Selecting from films that contain phosphorus by ionisation energy

The aim is to find, among 11 films that contain phosphorus, one with an ionisation energy of 3.52 eV (tolerance 0.09 eV). Candidates are calculated one by one using PBE in Quantum ESPRESSO 7.5. The candidates and their mean nearest-neighbour distances, as obtained in earlier calculations, are as follows:

```
candidate	crystal structure	film	mean nearest-neighbour distance (Å)
AlP(110)	zinc blende	13.6 Å	2.36
SrZnPF(100)	–	8 Å, Zn at the surface	2.40
In2SbP(11-20)	R3m	6.7 Å	2.64
K3GaP2(110)	C2/c	7.3 Å	2.70
Ba3ZnP2S(110)	P4/mmm	16.5 Å	2.73
In5As2P3(100)	I-4m2	8.6 Å	2.59
AgPS3(110)	C2/m	22.6 Å	2.15
AlGa2As2P(100)	Imm2	6.0 Å	2.41
Si2P2O(010)	Cmc2_1	9.5 Å	1.88
AlGaInP3(010)	Cm	8.0 Å	2.39
Al5As4P(11-20)	R3m	6.0 Å	2.43
```

Earlier results for films that contain phosphorus show that those with a larger mean nearest-neighbour distance mostly have a lower ionisation energy, and this guided the choice of candidates.

The search begins with AgPS3(110), whose ionisation energy comes out at 5.68 eV.

As the result exceeds the target, the next candidate has a larger mean nearest-neighbour distance. Ba3ZnP2S(110) (2.73 Å) yields 3.36 eV.

Draw a straight line through the last two results. It reaches the target near a mean nearest-neighbour distance of 2.69 Å. The closest remaining candidate is K3GaP2(110) (2.70 Å), and it gives 3.50 eV.

That matches 3.52 eV closely enough, so the search stops after three runs.